Our task is to find the biaxial strain in the (0001) plane that brings the density of Al2PN (R3m) to 2.867 g/cm³, within 0.005 g/cm³. Each trial is a calculation with PBE+D3(BJ), run in Quantum ESPRESSO. Not every setting can be computed. The runs are limited to -2.4, -1.6, -0.8 and 0 %.

A first calculation at -0.8 % gives 2.797 g/cm³. Here the result is too low. Since stretching a crystal usually lowers its density, we can tell where to look rather than guess. The next run uses -2.4 %, and it yields 2.865 g/cm³. This meets the target of 2.867 g/cm³ within the tolerance. The search took two runs.